### Which of the films with (10-10) faces has the wanted electron affinity?

Which of 10 films with (10-10) faces has an electron affinity of 3.48 eV, within 0.09 eV? We calculate the electron affinity for one candidate at a time with revTPSS in VASP. The crystal structures had been relaxed with PBEsol before these calculations. For each candidate, the band gap is available from previous calculations and is listed below.

| candidate | crystal structure | film | band gap (eV) |
|---|---|---|---|
| HgS(10-10) | P6_3mc | 3.6 Å | 1.012 |
| Cd3Te2S(10-10) | – | 12 Å, S at the surface | 1.290 |
| CdTe(10-10) | – | 12 Å, Te at the surface | 1.473 |
| ZnBe3Cd2Te3Se3(10-10) | P31m | 6.1 Å | 2.173 |
| BeO(10-10) | wurtzite | 9.3 Å | 5.893 |
| AlN(10-10) | wurtzite | 8.1 Å | 2.703 |
| GeC(10-10) | wurtzite | 14.0 Å, H-capped | 2.431 |
| Cd3Te2Se(10-10) | – | 12 Å, Se at the surface | 1.393 |
| Si(10-10) | P6_3/mmc | 16.6 Å, H-capped | 0.581 |
| CdS(10-10) | wurtzite | 14.3 Å | 1.552 |

To choose the next candidate, we rely on a trend seen in earlier results for films with (10-10) faces: a larger band gap mostly comes with a smaller electron affinity. CdS(10-10) goes first, with an electron affinity of 4.36 eV. The result is above the target, so we pick a crystal with a larger band gap. AlN(10-10), at 2.703 eV, gives 2.94 eV. The straight line through the last two results meets the target at a band gap of about 2.265 eV, so ZnBe3Cd2Te3Se3(10-10), with 2.173 eV, comes next. It gives 3.50 eV. This is the crystal we were looking for, and the search ends here.